The aim is to find the pressure at which the lattice parameter c of ZnGaTlO4 (R3m) reaches 25.71 Å, within 0.01 Å, using WC calculations in SIESTA. We can run the calculations at 0, 1.5, 3 and 4.5 GPa, and at no other settings.

A first run at 0 GPa comes out at 25.85 Å. So far the result is too high. It is known that pressure usually shortens the lattice parameters. Following this, the search moves to 3 GPa and obtains 25.71 Å. Here the result falls within the tolerance around the target 25.71 Å, and the search ends.